A target Fermi velocity among crystals of space group Fmmm

A Fermi velocity of 7.92 ×10⁵ m/s, to within 0.10 ×10⁵ m/s, is wanted from among 9 crystals of space group Fmmm. The Fermi velocity is worked out in VASP with r2SCAN, one crystal at a time. Relaxation of the structures was done first, with PBE.

The table lists the mean atomic mass of each candidate, which is already known.

```
candidate  mean atomic mass (u)
TaMo2                     124.3
WMo2                      125.2
Fe2Co                      56.9
NbW2                      153.5
TaW2                      182.9
TiMo2                      79.9
Fe2Pd                      72.7
GeSn                       95.7
FeMo2                      82.6
```

Earlier results for crystals of space group Fmmm show that those with a higher mean atomic mass mostly have a higher Fermi velocity. This guides the choice here, though the rule is drawn from crystals of space group Fmmm only.

The search starts with TiMo2, whose Fermi velocity comes out at 4.72 ×10⁵ m/s. That is too low, so next comes a crystal with a higher mean atomic mass: NbW2, at 153.5 u. It gives 7.93 ×10⁵ m/s. This is the crystal that was looked for, so the search ends here.